Which of these 14 crystals of space group P-6m2 has a mean nearest-neighbour distance of 2.35 Å, to within 0.06 Å? To find out, we calculate the mean nearest-neighbour distance for one candidate at a time, using PBEsol+D3(BJ) in GPAW 26.7.0. Before we start, it helps to look at the known mean atomic mass of each candidate, listed below.

| candidate | mean atomic mass (u) |
|---|---|
| Ag2AuBi | 155.42 |
| CsBa2PCl2 | 84.91 |
| MgZnO2 | 30.42 |
| Ag2AuSb | 133.62 |
| Al2SeS | 41.25 |
| SiSn | 73.40 |
| AlBN2 | 16.45 |
| ZnSnN2 | 53.03 |
| MgZnSe2 | 61.91 |
| GaBPN | 31.38 |
| GaSe | 74.35 |
| CsBa2PBr2 | 99.73 |
| ZnSiN2 | 30.37 |
| GaInS2 | 62.17 |

Earlier calculations on crystals of space group P-6m2 show a trend that guides our choice: crystals of this kind with a higher mean atomic mass mostly have a larger mean nearest-neighbour distance. The first candidate is ZnSiN2. Its mean nearest-neighbour distance comes out as 1.80 Å. Too low, so next comes GaSe with a higher mean atomic mass of 74.35 u, giving 2.44 Å. Joining the last two results with a straight line points to a mean atomic mass near 68.17 u. We choose SiSn, whose mean atomic mass of 73.40 u is closest, and get 2.46 Å. With SiSn, the value went the wrong way, even though the rule of thumb suggested otherwise. This shows that the mean atomic mass alone does not decide the result. The search goes on. To bring the value down, a crystal with a lower mean atomic mass is needed. GaInS2, with a mean atomic mass of 62.17 u, gives 2.42 Å. If we draw a straight line through the last two results, it reaches the target at a mean atomic mass of roughly 42.52 u. The closest remaining candidate is Al2SeS (41.25 u), which gives 2.37 Å. This falls within the tolerance, so the search is complete after five runs, and this crystal is our answer.